### Finding the biaxial strain in the (11-20) plane at which NaScF4 (P-6) reaches a target minimum direct gap

We look for the biaxial strain in the (11-20) plane at which NaScF4 (P-6) has a minimum direct gap of 6.595 eV. A difference of 0.006 eV is allowed. The runs use rSCAN in VASP. Before these calculations, all structures had been relaxed with r2SCAN. We can only run the calculation at -1, 0, +1 and +2 %. No other settings are available.

We start at 0 %. The result is 6.643 eV. This lies above the target. A second run at -1 % shows the direction. It gives 6.644 eV. The direction was wrong. We turn around and try +2 %. It gives 6.534 eV. The runs at 0 % and +2 % bracket the target. The next run is at +1 %, in between. The result is 6.595 eV. It is within the tolerance. So four runs were enough to reach the target.